The mean nearest-neighbour distance of InSn (Cmme) should come to 3.2421 Å, within 0.0020 Å. Runs with PBE in the unnamed plane-wave code search for the pressure that gives it. We can run at 0, 0.5, 1 and 1.5 GPa only.

At 0 GPa, the first run gives 3.2543 Å. The value so far is too high. Since pressure usually brings the atoms closer together, the next run uses 0.5 GPa, which gives 3.2408 Å. The target, 3.2421 Å, is reached within tolerance, so the search ends here after two runs.